### Screening crystals of space group Pm-3m that contain phosphorus for a target linear thermal expansion coefficient at 300 K

A search was undertaken among 9 crystals of space group Pm-3m that contain phosphorus for a linear thermal expansion coefficient at 300 K of 9.18 ×10⁻⁶/K, within 0.07 ×10⁻⁶/K. Candidates are treated individually, with PBEsol in VASP 6.6.1.

The table below records the formation energy of the candidates, taken from earlier calculations.

```
candidate  formation energy (eV/atom)
Sc4Sb3P                        -1.030
La4PS3                         -2.107
Zr4PN3                         -1.511
La4P3S                         -1.779
LaSc3P4                        -1.395
Y4As3P                         -1.603
La4SbP3                        -1.411
Y4SbP3                         -1.468
La4PSe3                        -1.948
```

Earlier results for crystals of space group Pm-3m that contain phosphorus show that those with a higher formation energy mostly have a larger linear thermal expansion coefficient at 300 K, and this guides the choice of candidates.

1. The search started from Y4SbP3, for which the calculated linear thermal expansion coefficient at 300 K is 10.07 ×10⁻⁶/K.
2. The result lies above the target. Accordingly, Y4As3P was selected, whose formation energy of -1.603 eV/atom is lower. Its calculation yielded 9.67 ×10⁻⁶/K.
3. From a linear estimate through the last two points, a formation energy of about -1.768 eV/atom is expected to meet the target. La4P3S, with -1.779 eV/atom, lies closest, and it gave 8.84 ×10⁻⁶/K.

After three runs, the search is closed without a suitable crystal. The results obtained, read together with the guiding rule, place the required formation energy between -1.779 eV/atom and -1.603 eV/atom. No untried candidate lies within these bounds. The nearest value recorded was 8.84 ×10⁻⁶/K, for La4P3S.